# The degree of spin polarisation near the Fermi level across crystals that contain cobalt and a match to the target

I went looking among 11 crystals that contain cobalt for one with a degree of spin polarisation near the Fermi level of 60.4 % (tolerance 3.0 %), running VASP with PBEsol on one candidate after another.

These are the candidates, each with its known mean atomic mass:

```
candidate,mean atomic mass (u)
CoIrRu (P3m1),117
MnCoF4 (Cmmm),32
HfVCoSi2 (I-4m2),69
Ta4CoRu (P4/mmm),147
MgCoO2 (R-3m),29
FeCo2Ni3 (C2/m),58
Co3Pt3Mo2 (Pmmm),119
Co2Ni3Cu (C2/m),60
MnCo2Ni3 (C2/m),58
Lu2TiCoO6 (Fm-3m),55
Co4Ni4CN (P4/mmm),50
```

Earlier results for crystals that contain cobalt show that those with a higher mean atomic mass mostly have a lower degree of spin polarisation near the Fermi level, so I used that to guide my choice.

The first crystal I calculated was MgCoO2, which gave 100.0 %.

That was too high. I tried HfVCoSi2 next, with a mean atomic mass of 69 u, which is higher, and found 15.9 %.

The last two points, on a straight line, suggest a mean atomic mass of about 48 u. Among those left, Co4Ni4CN is nearest with 50 u. It came out at 74.1 %.

From a linear estimate based on the last two results, the target should be near a mean atomic mass of 54 u. The closest remaining candidate is Lu2TiCoO6, at 55 u, which gave 84.0 %.

The result for Lu2TiCoO6 moved away from the target, against the rule of thumb, so the mean atomic mass clearly isn't all that counts. I carried on with the search. Since the value is above the target, Co2Ni3Cu follows, its mean atomic mass of 60 u being higher. It returns 62.4 %.

So this is the crystal I was looking for, and I stopped after five runs.